Finding the biaxial strain in the (100) plane that gives LaZnPO (P4/nmm) a target volume per atom

At which biaxial strain in the (100) plane does the volume per atom of LaZnPO (P4/nmm) come to 17.486 Å³, within 0.030 Å³? To answer this, PET-OMAD-S calculations are run in UPET 0.3.1 at several settings. Only the settings -1, -0.5, 0, +0.5 and +1 % can be computed.

Starting at +0.5 %, the calculation returns 17.628 Å³. The next setting follows from the fact that stretching a crystal usually gives it more volume. Since the value so far is too high, the run is made at 0 %, and the result is 17.490 Å³. That is close enough to the target of 17.486 Å³, and the search stops after two runs.